## Which strain along [1-100] under uniaxial stress gives Ge9Sn (R3m) the required mean nearest-neighbour distance

The task is to find the strain along [1-100] under uniaxial stress at which the mean nearest-neighbour distance of Ge9Sn (R3m) reaches 2.5077 Å, within 0.0005 Å. SevenNet-0 calculations in SevenNet 0.13.0 provide the answer. The available runs cover -3.6, -2.4, -1.2 and 0 % and no settings in between.

Starting at 0 %, the result is 2.5094 Å. The current result is too high, and stretching a crystal usually moves its atoms apart. The search therefore tries -1.2 % next and obtains 2.5089 Å. A straight line through the last two runs reaches the target at about -4.1 %. The nearest available setting is -3.6 %, which gives 2.5001 Å. With the target bracketed by -3.6 % and -1.2 %, the next setting is -2.4 %. It returns 2.5066 Å. The search ends without a match. Settings -2.4 % and -1.2 % are neighbours and bracket the target of 2.5077 Å, yet both results fall outside the tolerance. Setting -2.4 % comes closest with 2.5066 Å. Linear interpolation between the two places the target at about -1.8 %.

The following table collects all runs from this study in the order they were carried out.

```
strain (%)  mean nearest-neighbour distance (Å)
0                                        2.5094
-1.2                                     2.5089
-3.6                                     2.5001
-2.4                                     2.5066
```